Here, 12 crystals that contain selenium are candidates for a Fermi velocity of 5.35 ×10⁵ m/s, with a tolerance of 0.20 ×10⁵ m/s. Their Fermi velocities are calculated singly with LDA, run in FLEUR MaX-R8.1, until one fits. The atomic positions and cell shapes come from a prior relaxation at the PBEsol level. The mean atomic mass is already known for each candidate and is listed in the following table.

| candidate | mean atomic mass (u) |
|---|---|
| Ni2TeSe (P-6m2) | 80.99 |
| HgSe (rock salt) | 139.78 |
| Fe2SeS (P-6m2) | 55.68 |
| NaTiSe2 (R-3m) | 57.20 |
| CdHgTeSe (R3m) | 129.89 |
| LuSe (rock salt) | 126.97 |
| VAgSeO (Pmm2) | 63.45 |
| ZnSe (rock salt) | 72.18 |
| Ti2Se (CdI2 type) | 58.23 |
| CdCoSe2 (R3m) | 82.32 |
| CoSe (rock salt) | 68.95 |
| InSe (NiAs type) | 96.90 |

Previous results for crystals that contain selenium reveal that the mean atomic mass and the Fermi velocity tend to rise together, those with a higher mean atomic mass mostly having a higher Fermi velocity. This helps to narrow the search.

Beginning with CoSe, the Fermi velocity is found to be 4.00 ×10⁵ m/s. The result falls short of the target, and the search turns to a higher mean atomic mass. The choice is CdCoSe2, at 82.32 u, which yields 2.71 ×10⁵ m/s. The outcome for CdCoSe2 runs against the rule of thumb and takes the value away from the target. Other factors besides the mean atomic mass must play a part, and the search continues. Since the value is too low, the next candidate should have a higher mean atomic mass. CdHgTeSe, with 129.89 u, gives 5.43 ×10⁵ m/s. This is the crystal the search was meant to find, and it took three runs to reach it.